For SnO2 (rutile), we look for the biaxial strain in the (001) plane that gives a minimum optical phonon frequency of 83 cm⁻¹ within 2 cm⁻¹. The minimum optical phonon frequency is calculated with PBEsol, using GPAW. The available settings are -3, -2, -1 and 0 %. Values between them cannot be run.

Run 1 is at 0 % and gives 104 cm⁻¹.
The result of the first run, made at the edge of the range of settings, was above the target. This leaves settings on one side only. Of these, -1 % is run next, with the result 93 cm⁻¹.
The linear estimate from the last two runs is about -1.9 %. At -2 %, the nearest available setting, the result is 82 cm⁻¹.
This lies within the tolerance around the target, and the search is complete after three runs.